Tuning of SiCO4 (P2) toward a target band gap by means of the biaxial strain in the (010) plane

The biaxial strain in the (010) plane at which the band gap of SiCO4 (P2) reaches 6.821 eV, within 0.009 eV, is determined from calculations with RPBE in VASP. The crystal structures were relaxed beforehand with PBEsol. Runs are possible at -3.6, -2.4, -1.2 and 0 % only, and no other settings were considered.

The first calculation, at 0 %, gives 6.706 eV.

A value that was too low was obtained at the extreme setting used first, so that only one side of the range was left to be searched. The calculation with -2.4 % gave 6.886 eV.

Assuming a linear dependence between the last two points, the target would be reached at about -1.5 %. At -1.2 %, the nearest setting available, 6.825 eV is obtained.

This is within the tolerance of the target, 6.821 eV, and the search was ended after three runs.